The band gap of CdZnS2 (P3m1) should come to 1.46 eV, within 0.01 eV. The question is which strain along [0001] under uniaxial stress achieves this. Runs with PBE+SOC in GPAW 26.7.0 are used to find out. The crystal structures were relaxed beforehand with PBEsol. Only -1, 0, +1 and +2 % can be used. Other settings are not available for runs.

First run: at 0 %, the value is 1.41 eV. That is too low. The direction is not yet known. A second run goes at +2 %. It gives 1.31 eV. A linear estimate from the last two runs points to about −1.0 %. The closest setting that can be used is −1 %. The result there is 1.46 eV. The result meets the target of 1.46 eV within the tolerance. The search stops after three runs.

The table lists all runs described above. They appear in the order they were made.

```
strain (%)  band gap (eV)
0                    1.41
2                    1.31
−1                   1.46
```